This search looks for a formation energy of −1.003 eV/atom, within 0.080 eV/atom, among 10 crystals that contain indium, calculating one candidate at a time with r2SCAN+rVV10 in the unnamed code. Earlier calculations give the mean nearest-neighbour distance of each candidate:

<table>
<tr><th>candidate</th><th>structure</th><th>mean nearest-neighbour distance (Å)</th></tr>
<tr><td>LaGaIn2O6</td><td>R3</td><td>2.0573</td></tr>
<tr><td>Y3GaInN5</td><td>R3m</td><td>2.3384</td></tr>
<tr><td>Zn2AlInO5</td><td>P6_3/mmc</td><td>1.9423</td></tr>
<tr><td>Sc3InO</td><td>Pm-3m</td><td>2.3931</td></tr>
<tr><td>InB3N4</td><td>Imm2</td><td>1.5209</td></tr>
<tr><td>Ga3InSe4</td><td>P3m1</td><td>2.4968</td></tr>
<tr><td>In2O3</td><td>R-3c</td><td>2.1237</td></tr>
<tr><td>In2GeTe4</td><td>R3m</td><td>2.8887</td></tr>
<tr><td>In2NiCu7Ag2</td><td>Pmm2</td><td>2.5978</td></tr>
<tr><td>Sc3InN4</td><td>Pmmm</td><td>2.2454</td></tr>
</table>

In earlier results for crystals that contain indium, those with a larger mean nearest-neighbour distance mostly have a higher formation energy. The choice of candidate follows this trend.

First calculated is Sc3InO: −1.672 eV/atom. Too low, so the search moves to a larger mean nearest-neighbour distance and takes In2NiCu7Ag2 (2.5978 Å), which yields 0.076 eV/atom. A linear estimate gives a mean nearest-neighbour distance of about 2.4714 Å for the target. Among those left, Ga3InSe4 with 2.4968 Å is closest, and its value is −0.652 eV/atom. The search ends without a match. The results so far and the rule that guided the search indicate that the wanted crystal should have a mean nearest-neighbour distance between 2.3931 Å and 2.4968 Å, but no untried candidate falls in that range. The closest result was that of Ga3InSe4, at −0.652 eV/atom.